The aim is to find, among 13 crystals that contain gallium, a crystal whose band gap is 1.790 eV within 0.070 eV. We use PBEsol+D3(BJ) in GPAW 26.7.0 and calculate one candidate at a time. Structure relaxation had been done separately, with PBEsol.

The known mean atomic mass of each candidate is given in the following table.

| candidate | mean atomic mass (u) |
|---|---|
| GaIn4P5 (Imm2) | 68.4 |
| Ga2In4Sb2AsP3 (Cm) | 84.2 |
| AlGaAu (half-Heusler) | 97.9 |
| AlGaIn2Se6 (R3) | 80.0 |
| Al6GaBN8 (Pm) | 22.2 |
| Ga2SbAsP2 (Imm2) | 66.3 |
| GaInP2 (P-4m2) | 61.6 |
| GaInSbAs (Pm) | 95.3 |
| Al3Ga2In3N8 (Cm) | 42.3 |
| AlGa5P4N2 (Cm) | 44.0 |
| Ga3InO6 (Cm) | 42.0 |
| Ga2Sb2As3P (Cm) | 79.8 |
| Al2GaInS6 (R3) | 43.1 |

The choice is guided by a trend seen in earlier results for crystals that contain gallium: a higher mean atomic mass mostly means a smaller band gap. The first candidate is Ga2Sb2As3P, and its band gap comes out as 0.000 eV. That falls short. A crystal with a lower mean atomic mass is next, namely Ga3InO6 at 42.0 u, giving 1.838 eV. This crystal is the one we were looking for.